**Tuning the mean nearest-neighbour distance of TaCo2Ir (P4/mmm) by shear strain between [110] and [001]**

At which shear strain between [110] and [001] does the mean nearest-neighbour distance of TaCo2Ir (P4/mmm) reach 2.593 Å, within 0.002 Å? Calculations with r2SCAN in VASP answer this. The available settings are limited to 0, +1.12, +2.25 and +3.38 %.

The search starts at +2.25 %, which gives 2.605 Å. Since the value is too high and its trend unknown, the next run goes to 0 % and gives 2.626 Å. A straight line through the last two runs reaches the target at about +3.5 %. The nearest available setting, +3.38 %, gives 2.594 Å. This is within the tolerance. The search ends after three runs.